# Dependence of the transverse strain of ZnNi (P4/mmm) on strain along [100] under uniaxial stress

Calculations with PET-OMat-S, performed in UPET, were used to establish at which strain along [100] under uniaxial stress the transverse strain of ZnNi (P4/mmm) came to 0.54 % within a tolerance of 0.10 %. Runs were possible only at the following settings: -3, -1.5, +1.5 and +3 %.

The search began at +3 %, where the result was −1.17 %.

The current value was too low, and because a crystal that is stretched in one direction usually shrinks across it, the search turned to the side this implied. At −1.5 % the result was 0.58 %. The value was within the tolerance, so the search concluded after two runs.